## Screening crystals of space group I-42d by bulk modulus

The task: find one of 9 crystals of space group I-42d whose bulk modulus is 54 GPa, within 2 GPa. We calculate candidates one by one with PET-MAD-S 1.6 in UPET 0.3.1.

Here is the mean nearest-neighbour distance of each candidate, as known from earlier calculations.

```
candidate  mean nearest-neighbour distance (Å)
CdGeAs2                                 2.4985
CdSnAs2                                 2.6365
CuSiP2                                  2.2534
NaSbN2                                  2.1079
SiPbC2                                  2.0000
Ga2GeTe                                 2.5094
CdPbAs2                                 2.6674
CdSiAs2                                 2.4381
TlAgSe2                                 2.6496
```

Earlier data on crystals of space group I-42d show a trend. Those with a larger mean nearest-neighbour distance mostly have a lower bulk modulus. We let this trend guide the search.

Candidate one is CdGeAs2. The calculation gives 61 GPa. We need a lower value, so we move to a larger mean nearest-neighbour distance. Ga2GeTe has 2.5094 Å and gives 54 GPa. This is within the tolerance of the target, and the search stops after two runs.